The density of AgBi2S3Cl (P2_1/m) should come to 6.854 g/cm³, within 0.010 g/cm³. The biaxial strain in the (001) plane that achieves this is sought with PET-OMAD-S in UPET. At -2, -1, 0, +1 and +2 % a run is possible, and at no other setting.

At 0 %, the first result is 6.915 g/cm³.

Current value: too high. It is known that stretching a crystal usually lowers its density. Accordingly, +2 % comes next and gives 6.803 g/cm³.

Drawing a straight line through the last two results puts the target at about +1.1 %. The run at +1 %, the nearest setting, gives 6.858 g/cm³.

This lies within the tolerance. Done in three runs.